Here is the search for a density of 5.499 g/cm³, within 0.100 g/cm³, among 12 crystals of space group R3m. Each candidate was calculated in turn with PET-OMAD-S in UPET. The mean atomic mass was already known for every candidate, as listed below.

| candidate | mean atomic mass (u) |
|---|---|
| Be3CdSe3S | 51.1 |
| Mg3BeSeS3 | 32.1 |
| Zn4CdSe5 | 76.9 |
| Al7SbAs6 | 54.3 |
| Zn4CdS5 | 53.4 |
| BaSr2TiWO8 | 51.7 |
| AlGa2In2Sb5 | 100.5 |
| Zn4CdTe5 | 101.2 |
| ZrHf3Mo8 | 116.2 |
| YSc2In2N5 | 47.8 |
| Ge2SnPb2 | 135.7 |
| AlCdAsSe | 73.3 |

Among crystals of space group R3m, a higher mean atomic mass has mostly gone with a higher density in earlier results. That steered which candidate I picked next.

I started with Al7SbAs6, which gave 3.803 g/cm³.

Since the result was too low, I moved to a crystal with a higher mean atomic mass, Zn4CdSe5 (76.9 u), and got 5.440 g/cm³.

That puts it within the tolerance, so I stopped the search with this crystal.